The question is which of 11 crystals of space group R3 that contain germanium has a degree of spin polarisation near the Fermi level of 47.37 %, within 4.00 %. The degree of spin polarisation near the Fermi level is calculated for one candidate at a time, with PBEsol in VASP. For every candidate, the mean atomic mass is known beforehand. The following table gives it.

```json
[
  {"candidate": "MnRu3Ge4", "mean atomic mass (u)": 81},
  {"candidate": "ZnCo4Ge3", "mean atomic mass (u)": 65},
  {"candidate": "Cu2SiGeO6", "mean atomic mass (u)": 32},
  {"candidate": "AlCo4Ge3", "mean atomic mass (u)": 60},
  {"candidate": "MgCuGeSnO6", "mean atomic mass (u)": 38},
  {"candidate": "InCo4Ge3", "mean atomic mass (u)": 71},
  {"candidate": "CdCuSiGeO6", "mean atomic mass (u)": 37},
  {"candidate": "Mn3MoGe4", "mean atomic mass (u)": 69},
  {"candidate": "Co3MoGe4", "mean atomic mass (u)": 70},
  {"candidate": "MnCo3Ge3Pb", "mean atomic mass (u)": 82},
  {"candidate": "Fe3MoGe4", "mean atomic mass (u)": 69}
]
```

Earlier results for crystals of space group R3 that contain germanium show a pattern. Those with a higher mean atomic mass mostly have a lower degree of spin polarisation near the Fermi level. This guides our choice among them. First, ZnCo4Ge3 is calculated. Its degree of spin polarisation near the Fermi level is 41.13 %. This result is too low. A crystal with a lower mean atomic mass is tried next. That is AlCo4Ge3, with a mean atomic mass of 60 u. It gives 48.87 %. This crystal meets the target within the tolerance. No further candidates are needed.